The task is to find the pressure that gives Li2O (antifluorite) a lattice parameter a of 4.377 Å, to within 0.010 Å. The runs use r2SCAN in VASP. Calculations are available only at the following settings: 0, 4, 8, 12 and 16 GPa.

Starting at 0 GPa, the run gives 4.573 Å. So far the result is too high. It is known that pressure usually shortens the lattice parameters. The search therefore continues with 8 GPa and obtains 4.464 Å. The linear estimate from the last two runs is about 14.4 GPa. We take 16 GPa, the nearest setting available, and obtain 4.379 Å. The result is close enough to the target of 4.377 Å, and the search stops here.